Tuning the change in volume per atom of Ni2CuSn (F-43m) by changing the pressure

In this example we wanted to know at which pressure the change in volume per atom of Ni2CuSn (F-43m) reached -3.577 %, within 0.100 %. We answered this with MACE-MPA-0 calculations in MACE. We could only run calculations at 1.5, 3, 4.5 and 6 GPa, so we limited the search to these settings.

At 1.5 GPa, the first calculation gave -1.000 %.
We had started at one end of the range, and the result there was already too high. Because no setting lay further out on that side, the search could only continue in the other direction. The next run used 3 GPa and returned -1.940 %.
Using a linear estimate from the last two runs, we expected the target at about 5.6 GPa. The run at 6 GPa, the nearest available setting, gave -3.646 %.
Since this was close enough to the target of -3.577 %, no further runs were needed.